### Crystals of two elements: selection by formation energy

Among 14 crystals of two elements, a crystal is sought whose formation energy equals -0.378 eV/atom, within 0.090 eV/atom. Each candidate is calculated in turn with vdW-DF in SIESTA 5.4.2.

For each candidate, the mean nearest-neighbour distance is known from earlier calculations and is given here.

```
candidate    structure  mean nearest-neighbour distance (Å)
MgSe         rock salt                               2.8056
CaF2            P4/mmm                               2.4204
IrO2            rutile                               1.9922
WN            wurtzite                               2.0213
MgZn2      cubic Laves                               2.7687
HfSi2             Cmcm                               2.6027
NbRe              Cmme                               2.7422
ScN          rock salt                               2.2788
NbW               Cmme                               2.7843
AlCu              R-3m                               2.6649
NbSi2             Cmcm                               2.5628
ZnO           P4_2/mnm                               1.9928
Li2Mg      cubic Laves                               2.9324
HfS2            Pca2_1                               2.5543
```

Earlier results for crystals of two elements show that those with a larger mean nearest-neighbour distance mostly have a higher formation energy, and this guides the choice.

The search starts with ScN, whose formation energy is found to be -2.218 eV/atom. Too low a result leads to MgZn2, a candidate with a larger mean nearest-neighbour distance (2.7687 Å). The calculation gives -0.152 eV/atom. Joining the last two results by a straight line gives a mean nearest-neighbour distance of roughly 2.7151 Å for the target. With a mean nearest-neighbour distance of 2.7422 Å, NbRe is the closest of those left, and its result is -0.022 eV/atom. The rule of thumb fails for NbRe, whose result moved away from the target, indicating that the mean nearest-neighbour distance does not account for everything. More candidates follow. Since the result exceeds the target, the next candidate is AlCu, with a smaller mean nearest-neighbour distance of 2.6649 Å. Its result is -0.096 eV/atom. A straight line through the last two results places the target at a mean nearest-neighbour distance of about 2.3703 Å. Of the remaining candidates, CaF2 comes closest (2.4204 Å), and it gives -4.150 eV/atom. A linear estimate puts the target at a mean nearest-neighbour distance of about 2.6479 Å. Of the remaining crystals, HfSi2 is nearest, at 2.6027 Å, and it yields -0.401 eV/atom. This crystal is therefore the one sought, and the search ends.